## Mg5Zn2O7 (C2/m): finding the strain along [010] under uniaxial stress that gives a chosen mean nearest-neighbour distance

Which strain along [010] under uniaxial stress brings the mean nearest-neighbour distance of Mg5Zn2O7 (C2/m) to 2.080 Å, within 0.001 Å? Calculations with rigid-ion Morse, carried out in LAMMPS, settle this. Only the settings 0, +1.5, +3 and +4.5 % can be computed.

The search starts at 0 %, where the value is 2.095 Å.
With the first run at the edge of the range and its value too high, one side of the range is closed. The next run is at +1.5 %. Its value is 2.088 Å.
A straight line through the last two runs reaches the target at about +3.2 %. The nearest available setting is +3 %, and it gives 2.081 Å.
This value is close enough to the target of 2.080 Å. No further run is needed.